To find which of 12 crystals of space group C2 that contain germanium has a volume per atom of 15.6 Å³ within 0.5 Å³, candidates are calculated one at a time with r2SCAN in GPAW 26.7.0.

Below, each candidate is listed with its mean atomic mass, which is known beforehand.

```
candidate,mean atomic mass (u)
Cd2CuAg3Ge2Te8,111.1
ZrWSi2Ge2,79.4
TiNiSi2Ge2,51.3
Ti2WSi2Ge4,69.6
V2Si3Ge,43.1
TiGe4SnO12,36.1
Zr2HfTiSi4Ge4,67.6
Al3Mo3SiGe2,60.2
Ge7Sn5,91.8
Hg2GeSnAs2P2,100.5
Ge2SnS6,50.7
Ta2SiGe3,101.3
```

Earlier results for crystals of space group C2 that contain germanium show that those with a higher mean atomic mass mostly have a larger volume per atom. This guides the choice of the next candidate.

For the first candidate, Ge7Sn5, the result is 25.0 Å³. Too high, so TiNiSi2Ge2 is tried next, with a lower mean atomic mass of 51.3 u. Its result is 14.3 Å³. A linear estimate places the target at a mean atomic mass of about 56.2 u. The nearest candidate still available is Al3Mo3SiGe2, with 60.2 u, and its result is 14.7 Å³. Joining the last two results with a straight line points to a mean atomic mass of roughly 80.2 u. Of those left, ZrWSi2Ge2, at 79.4 u, is nearest. It gives 15.9 Å³. With this result the target is met, and the search among the crystals is complete.